Which of 14 crystals that contain silicon has a minimum direct gap of 6.65 eV, within 0.20 eV? Runs with r2SCAN+rVV10 in VASP test one candidate at a time. Before these calculations, the structures had been relaxed with r2SCAN. The table gives the known mean atomic mass of each candidate.

\begin{tabular}{lrr}
\hline
candidate & structure & mean atomic mass (u) \\
\hline
Ca2SiO4 & P6\_3mc & 25 \\
CaAg2SiO4 & I-42m & 43 \\
K2CaSiO4 & I-42m & 26 \\
Y2Si2Se7 & C2/m & 72 \\
SiO2 & P3\_221 & 20 \\
ZnSiN2 & P3m1 & 30 \\
ZnSiO3 & R-3 & 28 \\
SiO2 & Pbcn & 20 \\
Si5Ge7 & Cm & 54 \\
ZnSiN2 & Pna2\_1 & 30 \\
Mg2SiGeO6 & Cc & 25 \\
Y12SiO20 & I23 & 43 \\
SiO2 & C222\_1 & 20 \\
SnSiO4 & P2\_12\_12 & 35 \\
\hline
\end{tabular}

Among crystals that contain silicon, a higher mean atomic mass mostly goes with a smaller minimum direct gap, according to earlier results. We use this to choose the next candidate.

The search starts with Y2Si2Se7. Result: 1.39 eV.

Too low. So the next candidate has a lower mean atomic mass. This is ZnSiN2 (P3m1), at 30 u. Result: 1.15 eV.

The result of ZnSiN2 (P3m1) contradicts the rule of thumb. It lies further from the target. The mean atomic mass is not the only factor. The search goes on. Since the value falls short of the target, the search moves to SiO2 (Pbcn), whose mean atomic mass of 20 u is lower. Its result is 6.70 eV.

This is the crystal we were looking for. No further candidate is needed.